Which of 13 point defects in crystals that contain nitrogen has a substitution energy of −1.22 eV, within 0.30 eV? We calculate the substitution energy one candidate at a time with PBEsol in Quantum ESPRESSO.

We start from the change in volume per atom of each candidate, which earlier calculations provide. These values appear in the table below.

```
candidate	crystal structure	defect	change in volume (%)
Ga3AlN4	P-43m	B-doped, cell of 32 atoms	-3.291
Si2N2O	Cmc2_1	S-doped, cell of 30 atoms	2.577
Ba3LiN	P6_3/mmc	Al-doped, cell of 30 atoms	-3.171
TiWN2	P-6m2	Bi-doped, cell of 36 atoms	2.996
MoN	P6_3/mmc	Sn-doped, cell of 32 atoms	1.668
HfN	rock salt	Se-doped, cell of 32 atoms	4.372
YSc2N3	P-3m1	Hf-doped, cell of 36 atoms	-1.410
Sc3InN4	R-3m	Pb-doped, cell of 32 atoms	0.795
Ti2AlN	P6_3/mmc	O-doped, cell of 32 atoms	-0.158
Nb2Cr2CN	P4mm	Ta-doped, cell of 24 atoms	-0.079
YSc4N5	R-3m	O-doped, cell of 30 atoms	-0.316
AlGa2N3	I-4m2	Sn-doped, cell of 30 atoms	3.577
Al3Ga2In3N8	P3m1	Si-doped, cell of 48 atoms	-0.483
```

The choice of candidates follows earlier results for point defects in crystals that contain nitrogen, in which those with a larger change in volume per atom mostly show a higher substitution energy. The first candidate is Se-doped HfN, and its substitution energy comes out as 5.21 eV. Too high, so we pick Si-doped Al3Ga2In3N8, with a smaller change in volume per atom of −0.483 %, and get −0.51 eV. From the last two points, a straight line gave about −1.086 % for the change in volume per atom at the target. Hf-doped YSc2N3, with −1.410 %, was nearest among those left and gave −1.27 eV. The search therefore ends with this crystal as the one we are looking for.